We now ask at which pressure the density of CSO (R3m) reaches 1.44 g/cm³, to within 0.02 g/cm³, and we answer this with calculations using HSE06+D3 in VASP 6.6.1. The only settings at which we can run the calculation are 0, 1, 2 and 3 GPa.

Our first run is made at 1 GPa and returns 1.67 g/cm³.
We know that pressure raises the density. With the current value too high, this points us toward 0 GPa, and the run there gives 1.45 g/cm³.
This meets the target of 1.44 g/cm³ within the tolerance, which brings the search to an end.